Which of these 11 crystals that contain oxygen has a Young's modulus of 111.35 GPa, within 6.00 GPa? To answer that, the candidates were calculated one at a time with PET-OMat-S in UPET.

We already have the volume per atom of each candidate from previous calculations. They are:

```json
[
  {"candidate": "ReW2S6O3 (Cmmm)", "volume per atom (Å³)": 22.824},
  {"candidate": "SiSn2O4 (spinel)", "volume per atom (Å³)": 14.258},
  {"candidate": "ScGaBi2O6 (R3)", "volume per atom (Å³)": 13.305},
  {"candidate": "Hf2SiPbO8 (Imm2)", "volume per atom (Å³)": 11.930},
  {"candidate": "Ag6WSiO8 (R3)", "volume per atom (Å³)": 15.961},
  {"candidate": "YbMnO2 (R-3m)", "volume per atom (Å³)": 12.398},
  {"candidate": "Mg3CdO4 (Cm)", "volume per atom (Å³)": 13.328},
  {"candidate": "NdAlO3 (R-3c)", "volume per atom (Å³)": 10.861},
  {"candidate": "BaHfTi2O6 (P4/mmm)", "volume per atom (Å³)": 12.199},
  {"candidate": "CaZn2CdO4 (Amm2)", "volume per atom (Å³)": 15.454},
  {"candidate": "LaFeAs2O6 (R3m)", "volume per atom (Å³)": 17.316}
]
```

The choice is guided by earlier results for crystals that contain oxygen: in those, a larger volume per atom mostly came with a lower Young's modulus.

For the first run I took Hf2SiPbO8, and the result is 199.84 GPa. Too high, so the next choice is a crystal whose volume per atom is larger. That is Ag6WSiO8, at 15.961 Å³, and it comes out at 31.87 GPa. A straight line through the last two results puts the target at a volume per atom of about 14.054 Å³. Of the crystals left, SiSn2O4 comes nearest (14.258 Å³), and it gives 69.58 GPa. A linear estimate from the last two runs gives a volume per atom of roughly 12.372 Å³. The nearest crystal still available is YbMnO2 (12.398 Å³), with a result of 121.43 GPa. The last two results, joined by a straight line, reach the target at a volume per atom near 12.760 Å³. ScGaBi2O6 is the nearest remaining candidate, at 13.305 Å³, and comes out at 114.29 GPa. This crystal is the answer, since its result is within the tolerance of the target.